# Finding a crystal with a wanted maximum zone-centre phonon frequency without LO shift among crystals of four elements

Goal of this workflow: among 9 crystals of four elements, find one whose maximum zone-centre phonon frequency without LO shift is within 20.00 cm⁻¹ of 609.17 cm⁻¹. The candidates are calculated one at a time in UPET 0.3.1 at the PET-OMAD-S level. The table below lists the bulk modulus of each candidate, taken from earlier calculations.

| candidate | structure | bulk modulus (GPa) |
|---|---|---|
| Y2Sc4InN7 | Cm | 183 |
| ZrHf3Al2C2 | P3m1 | 125 |
| Zn2GeSnO6 | R3 | 196 |
| GaInSbN | Pmm2 | 68 |
| TiTa2NbAl8 | Imm2 | 126 |
| MgHg3Se2S2 | Cm | 52 |
| ZnCd2Hg2S5 | Cm | 62 |
| Si2GeSn3N8 | C2 | 146 |
| Sr2TlCdHg4 | R-3m | 39 |

Earlier results for crystals of four elements show that those with a higher bulk modulus mostly have a higher maximum zone-centre phonon frequency without LO shift. This guides which candidate to try next. To begin, we calculate GaInSbN and obtain 552.11 cm⁻¹. We need to go up, so we try ZrHf3Al2C2, whose bulk modulus of 125 GPa is higher. The calculation gives 595.71 cm⁻¹. That matches 609.17 cm⁻¹ within the tolerance, so this crystal is the one, found after two runs.